Candidates among crystals of space group P3m1 for a specified volume per atom

This brief looks among 10 crystals of space group P3m1 for one with a volume per atom of 32.7 Å³, with a tolerance of 0.8 Å³. Runs use r2SCAN in VASP, one candidate at a time. Known values of the mean atomic mass for the candidates:

```
candidate   mean atomic mass (u)
Al2In4As5P                  76.6
ZnPb2Te2Se                 135.7
LiAlO2                      16.5
Al5InN6                     27.8
Cd3Te2Se                   111.9
PdPtSbI                    137.5
Mg5HgSe2S4                  50.7
Li3LaBiP                    66.6
Al3P2N                      26.2
CsRbZrF6                    47.1
```

Among crystals of space group P3m1, a higher mean atomic mass has mostly gone with a larger volume per atom in earlier results. This guides which candidate I try next.

I start with Mg5HgSe2S4, which gives 24.3 Å³.

Below the target, so the next candidate should have a higher mean atomic mass. Cd3Te2Se, at 111.9 u, gives 33.1 Å³.

The result is close enough to 32.7 Å³. I take this crystal as the answer.